This section searches 11 crystals of space group P4/mmm that contain tungsten for one with a mean nearest-neighbour distance of 2.666 Å, within 0.009 Å, calculating one candidate at a time with r2SCAN in the unnamed plane-wave code. The following table lists the known mean atomic mass of every candidate.

```
candidate,mean atomic mass (u)
PtWMo2,142.71
NbWSi4,64.85
WMoSe6,94.20
Ta4WMo5,138.74
MgPt2W,149.58
VWSi4,57.85
ZrAl6W,54.62
Al2PtW,108.22
TiIr2W,154.04
TaWSi4,79.52
Nb5V4W,85.21
```

Since earlier results for crystals of space group P4/mmm that contain tungsten show a larger mean nearest-neighbour distance mostly where the mean atomic mass is higher, the candidates are chosen with this in mind. The search begins with MgPt2W, which gives 2.769 Å. Since the result is too high, the next candidate has a lower mean atomic mass. WMoSe6, with 94.20 u, gives 2.452 Å. The last two results, joined by a straight line, point to a mean atomic mass of about 131.59 u. Taking Ta4WMo5 (138.74 u), the closest remaining, gives 2.767 Å. Too high. Moving to a lower mean atomic mass, the next choice is Al2PtW (108.22 u), which yields 2.666 Å. With this crystal found, the search is complete after four runs.